The strain along [0001] under uniaxial stress at which the transverse strain of In2SeS (R3m) reaches -0.137 %, within 0.020 %, was sought by calculations at the PET-OMat-S+D3(BJ) level with UPET 0.3.1. Only the settings -1.5, -0.75, +0.75 and +1.5 % can be used for the runs.

Initially, -1.5 % was used, and 0.211 % was obtained.

So far the result is too high. It is known that a crystal that is stretched in one direction usually shrinks across it. Accordingly, +0.75 % is chosen as the next setting, and -0.097 % is obtained.

The target was approached but not reached. The setting was therefore advanced to +1.5 %, which gave -0.202 %.

No setting reaches the target within the tolerance. The target of -0.137 % lies between the results for the neighbouring settings +0.75 % and +1.5 %, but neither result is close enough. The closest is obtained with +0.75 %, at -0.097 %. A straight line between the two results reaches the target at about +1.04 %.

In the table below, each run described above is given in the order of execution.

| strain (%) | transverse strain (%) |
|---|---|
| -1.5 | 0.211 |
| 0.75 | -0.097 |
| 1.5 | -0.202 |